Which crystal has a substitution energy of -0.70 eV, within 0.03 eV? There are 8 gold-doped crystals that contain silver to choose from. We calculate the substitution energy for one at a time, with r2SCAN in VASP 6.6.1.

Each candidate's distance to the site's neighbours is known from earlier calculations and is shown in the table.

```
candidate  crystal structure                      defect  mean distance to neighbours (Å)
Zr2Ag                 I4/mmm  Au-doped, cell of 27 atoms                           3.1040
In2Ag                 I4/mcm  Au-doped, cell of 24 atoms                           2.9326
InCu2Ag3               P-6m2  Au-doped, cell of 24 atoms                           2.9184
ZrAg                  P4/nmm  Au-doped, cell of 32 atoms                           3.1286
Li2AgSn                F-43m  Au-doped, cell of 32 atoms                           2.8124
Na3In2Ag               Fd-3m  Au-doped, cell of 24 atoms                           2.9204
Ag                       hcp  Au-doped, cell of 36 atoms                           2.9108
Mg2Cd3Ag3              P-6m2  Au-doped, cell of 24 atoms                           2.9500
```

To choose, we look at earlier results for gold-doped crystals that contain silver. There, a lower substitution energy mostly goes with a larger distance to the site's neighbours.

For Au-doped In2Ag, the first candidate, we get -0.50 eV. The value is above the target. The next candidate should have a larger distance to the site's neighbours. We take Au-doped Zr2Ag, whose distance to the site's neighbours is 3.1040 Å. The result is -1.11 eV. The value is below the target. The next candidate should have a smaller distance to the site's neighbours. We take Au-doped Mg2Cd3Ag3, whose distance to the site's neighbours is 2.9500 Å. The result is -0.71 eV. This is the crystal sought. We found it after three runs.